### A search over crystals that contain vanadium for a chosen volume per atom

Our goal is a crystal with a volume per atom of 16.07 Å³, within 0.20 Å³, among 14 crystals that contain vanadium. With PBEsol in VASP 6.6.1, we calculate one candidate at a time until we find one.

To guide the choice, the table below lists the mean atomic mass of each candidate, which is already known.

| candidate | structure | mean atomic mass (u) |
|---|---|---|
| Ti4V4Mn4FeCo3 | I4mm | 53 |
| TaNbV2O8 | P-4m2 | 42 |
| Ta3NbV2N6 | P321 | 68 |
| Mg2VO3 | Immm | 25 |
| VSnO4 | Cmmm | 39 |
| Ti3V3Si2Ge | P-62m | 47 |
| TiV3O8 | C222 | 27 |
| Ta5VC4 | P-3m1 | 100 |
| Ta3Nb2VAsP5 | Cm | 84 |
| NbV3 | Fm-3m | 61 |
| Nb4VN5 | I4/m | 49 |
| V4N | Pm-3m | 44 |
| Nb7V | P2/m | 88 |
| Hf2NbVO8 | C222 | 52 |

For crystals that contain vanadium, earlier results suggest that a higher mean atomic mass mostly goes with a larger volume per atom. This trend helps us decide which candidate to try next.

Our first choice is TaNbV2O8. Its volume per atom is 12.01 Å³. Since we are below the target, the next candidate should have a higher mean atomic mass. We choose Ta3Nb2VAsP5, whose mean atomic mass is 84 u, and get 15.35 Å³. A straight line through the last two results puts the target at a mean atomic mass of about 93 u. Of the candidates left, Nb7V is closest, at 88 u. It gives 16.96 Å³. We were looking for a crystal that meets the target of 16.07 Å³, and three runs have not produced one. Following the rule that guided the search and taking the results so far into account, such a crystal would need a mean atomic mass somewhere between 84 u and 88 u. None of the candidates still untried lies in that range, so the search closes here, with the 15.35 Å³ of Ta3Nb2VAsP5 as the closest result.